Among 11 films that contain chlorine, we look for an electron affinity of 2.16 eV within 0.09 eV. Candidates are run one after another, with PBE in VASP 6.6.1. All crystal structures had been relaxed with PBEsol before these calculations. For each candidate, the band gap is known from earlier calculations:

```json
[
  {"candidate": "Sb2PClO(100)", "crystal structure": "P4/nmm", "film": "7.8 Å", "band gap (eV)": 0.5},
  {"candidate": "Mg3H2Cl4(100)", "crystal structure": "–", "film": "7 Å, Cl at the surface", "band gap (eV)": 4.5},
  {"candidate": "NaLiCl2(110)", "crystal structure": "P4/mmm", "film": "10.7 Å", "band gap (eV)": 5.4},
  {"candidate": "Na2CdCl4(010)", "crystal structure": "Pbam", "film": "11.8 Å", "band gap (eV)": 3.9},
  {"candidate": "RbGeCl3(100)", "crystal structure": "P2_1/m", "film": "21.9 Å", "band gap (eV)": 3.7},
  {"candidate": "Cd2AsCl(11-20)", "crystal structure": "R3m", "film": "8.8 Å", "band gap (eV)": 0.9},
  {"candidate": "LiCuBrCl(11-20)", "crystal structure": "P3m1", "film": "7.8 Å", "band gap (eV)": 2.4},
  {"candidate": "Na3Ag2Cl5(001)", "crystal structure": "–", "film": "14 Å, Ag at the surface", "band gap (eV)": 1.7},
  {"candidate": "BaPbH2Cl2(100)", "crystal structure": "–", "film": "9 Å, Pb at the surface", "band gap (eV)": 2.2},
  {"candidate": "Hg2P3Cl(001)", "crystal structure": "C2/c", "film": "3.7 Å", "band gap (eV)": 2.0},
  {"candidate": "BaSrCl4(101)", "crystal structure": "P4/mmm", "film": "4.1 Å", "band gap (eV)": 5.0}
]
```

In films that contain chlorine, a smaller electron affinity mostly goes with a larger band gap, according to earlier results. This guides the search. First candidate: Sb2PClO(100), with 4.18 eV. Above target. Mg3H2Cl4(100) has a larger band gap, 4.5 eV, and gives 2.90 eV. Too high. Next is NaLiCl2(110), whose band gap is larger, at 5.4 eV. The result is 1.36 eV. A line through the last two points suggests a band gap of roughly 4.9 eV. Among those left, BaSrCl4(101) is closest at 5.0 eV and gives 2.04 eV. Across four runs, the search did not reach its goal. The data and the guiding rule place the wanted band gap between 4.5 eV and 5.0 eV. There is no untried candidate in that interval. The nearest value was 2.04 eV, for BaSrCl4(101).